The question addressed is which of 11 films that contain gallium has a minimum direct gap of 1.166 eV, within 0.090 eV. The minimum direct gap is calculated one candidate at a time with PBE in VASP 6.6.1.

The following table lists the mean nearest-neighbour distance of the candidates, taken from earlier calculations.

```
candidate         crystal structure                    film  mean nearest-neighbour distance (Å)
Ga3AsP2(010)                   Imm2                  17.8 Å                               2.3901
ScGaIn2O6(11-20)              P-6m2                   6.9 Å                               1.9990
Ga2InN3(010)                   Imm2                  10.0 Å                               1.9628
Ga5AsP4(100)                   Imm2                   3.9 Å                               2.3224
Al2GaBiO6(0001)                   –  9 Å, Bi at the surface                               1.9153
GaAuTe2(11-20)                  R3m                   6.8 Å                               2.6371
Al3Ga2InSb6(100)                 C2                  20.0 Å                               2.6991
Ga5Sb2As3(100)                   C2                   9.4 Å                               2.5589
GaIn2N3(100)                 Cmc2_1                  15.6 Å                               2.0321
AlGa2As2P(11-20)               P3m1                   4.0 Å                               2.3717
BaLaGaO4(100)                  I4mm                   4.0 Å                               2.1574
```

Earlier results for films that contain gallium show that those with a larger mean nearest-neighbour distance mostly have a smaller minimum direct gap. This trend is used to guide the choice of candidates.

A first calculation was made for Ga5AsP4(100), giving 1.854 eV.

The last result lies above the target, which points to a crystal with a larger mean nearest-neighbour distance. GaAuTe2(11-20), at 2.6371 Å, produces 0.362 eV.

According to a straight line through the last two results, a mean nearest-neighbour distance of about 2.4675 Å is needed. The nearest remaining candidate, Ga3AsP2(010) (2.3901 Å), gave 1.210 eV.

This is the crystal that was looked for, and no further candidates are examined. In total, three runs were required.